The target is a band gap of 4.98 eV for BaIF (P4/nmm), with a tolerance of 0.08 eV. The setting varied is share of I replaced by Cl. Each run is an r2SCAN+D4 calculation in VASP. All calculations start from structures that had been relaxed with PBEsol. Runs are available only at 0, 25, 50, 75 and 100 %.

The first calculation is done at 0 %. It gives 4.35 eV. An extreme setting was tried first. The value it gave was too low. Only one direction is left open. With 25 %, the value is 4.61 eV. A linear estimate from the last two runs puts the target near 61 %. The run is made at 50 %, the closest available setting. The result is 4.95 eV. That is within the allowed distance from 4.98 eV. The search is complete.

The complete set of runs is tabulated here in sequence.

```
share replaced (%),band gap (eV)
0,4.35
25,4.61
50,4.95
```